### Dependence of the shear modulus of ZnCdO2 (P-4m2) on share of Cd replaced by Mg

Sought: the share of Cd replaced by Mg that gives ZnCdO2 (P-4m2) a shear modulus of 27 GPa ± 1 GPa. Method: MACE-MPA-0. Program: MACE. Calculations are available only at 0, 33.3, 66.7 and 100 %.

The first run, at 66.7 %, gives 37 GPa.
This is too high. The direction of the dependence is not yet known, so a second run is made at 0 %. It gives 27 GPa.
The deviation from the target 27 GPa is within the tolerance, so the search stops here.